At which strain along [100] under uniaxial stress does the Fermi velocity of TiTa (Cmmm) come to 3.432 ×10⁵ m/s, within 0.005 ×10⁵ m/s? I settle this with PBEsol calculations in Quantum ESPRESSO 7.5. Before these calculations, I had relaxed the crystal structures with PBE. The set of settings I can compute is fixed to -2.4, -1.2, 0, +1.2 and +2.4 %, and no other setting can be checked.

My first calculation is at 0 %, with a result of 3.474 ×10⁵ m/s.

The value is above the target, and one run does not show the direction. A second run at -2.4 % gives 3.530 ×10⁵ m/s.

Since the last step moved away from the target, I turn to +2.4 %. The result is 3.432 ×10⁵ m/s.

That meets the target of 3.432 ×10⁵ m/s within the tolerance, and the search ends after three runs.